Which of 12 crystals of space group R-3m has a Fermi velocity of 5.22 ×10⁵ m/s, within 0.20 ×10⁵ m/s? We calculate Fermi velocity for one candidate at a time, at the PBE level with CP2K. Crystal structures were relaxed beforehand with LDA.

The mean atomic mass of each candidate is already known and listed below.

```
candidate  mean atomic mass (u)
HfTaC2                     95.9
Fe2CO                      34.9
YTaC2                      73.5
CoPdO2                     49.3
MnW3                      151.6
ZnCu3                      64.0
CdSnTe2                   121.6
Cr2CO                      33.0
TaNbC2                     74.5
V2CO                       32.5
Mn2CO                      34.5
Nb2CN                      53.0
```

Guided by earlier results for crystals of space group R-3m, in which a higher mean atomic mass mostly accompanies a higher Fermi velocity, the search picks candidates accordingly.

Starting with V2CO yields 4.17 ×10⁵ m/s. Next is CoPdO2, whose mean atomic mass of 49.3 u is higher. Its result is 5.35 ×10⁵ m/s. At 5.35 ×10⁵ m/s, the value for CoPdO2 satisfies the target.